We look for the biaxial strain in the (001) plane that gives GaAs (zinc blende) a band gap of 0.205 eV, within 0.030 eV, using PBEsol calculations in VASP 6.6.1. The available runs cover -3, -1.5, 0, +1.5 and +3 % and nothing in between.

Starting from 0 %, the calculation gives 0.428 eV. To see which way the value moves after a first result that is too high, we add a run at +1.5 % and obtain 0.200 eV. The value meets the target of 0.205 eV within the tolerance. The search is complete after two runs. To hit 0.205 eV exactly, interpolation between the runs suggests a setting of about +1.47 %.